# Search for the biaxial strain in the (010) plane at which AlGa3As3P (Cm) reaches a set band gap

At which biaxial strain in the (010) plane does the band gap of AlGa3As3P (Cm) come to 1.162 eV, within 0.020 eV? I settle this with r2SCAN calculations in VASP. I can run the calculations only at the following settings: 0, +0.8, +1.6 and +2.4 %.

My first calculation is at 0 %, with a result of 1.411 eV. I began at the extreme setting of the range. That result was above the target, which leaves only the settings on one side. With +1.6 % I get 1.174 eV. With this the target is met, and I close the search after two runs.